Biaxial strain in the (001) plane and the volume per atom of W2MoSi6 (C222)

The task is to find the biaxial strain in the (001) plane that brings the volume per atom of W2MoSi6 (C222) to 13.725 Å³. A deviation of up to 0.020 Å³ is accepted. We use PBE in GPAW. Only the settings -1, -0.5, 0, +0.5 and +1 % are available for runs.

A first run at -0.5 % gives 13.534 Å³.
The current result is too low. Because stretching a crystal usually gives it more volume, the search turned to +0.5 %, which gave 13.716 Å³.
This meets the target of 13.725 Å³ within the tolerance. The search ends after two runs.